Finding the thickness of a hydrogen-capped film with (110) faces that gives SiC (zinc blende) a target band gap

The target here is a band gap of 3.05 eV for SiC (zinc blende), accepted within 0.03 eV. Runs at different values of the thickness of a hydrogen-capped film with (110) faces are calculated with HSE06@PBE in GPAW 26.7.0 until one meets it. The calculations start from structures that were relaxed earlier with PBE. Only the settings 4.6, 6.2, 7.7 and 9.3 Å can be computed.

The search starts at 9.3 Å, where the result is 2.97 eV. The first run used the setting at one end of the available range, and its result was too low. Only settings on one side of it remain, so the next run uses 7.7 Å, which gives 3.04 eV. The search is complete after two runs, because this value is within the tolerance.